# Which biaxial strain in the (0001) plane gives Al8As5P3 (R3m) the minimum direct gap we want?

We want to know at which biaxial strain in the (0001) plane the minimum direct gap of Al8As5P3 (R3m) comes to 1.79 eV, allowing 0.04 eV either way. PBEsol calculations in CP2K will tell us. You can only run the calculation at the following settings: -1, 0, +1 and +2 %.

At 0 %, the first calculation gives 1.98 eV. We are above the target. To find out which direction helps, we run at +2 % as well, which gives 1.67 eV. Drawing a straight line through the last two results, we expect the target at about +1.2 %. We run at the closest available setting, +1 %, and get 1.86 eV. The target of 1.79 eV sits between the results for +1 % and +2 %, but no setting lies between these two, and neither result is within the tolerance. The closest is +1 %, with 1.86 eV. A straight line through both results hits the target at about +1.4 %.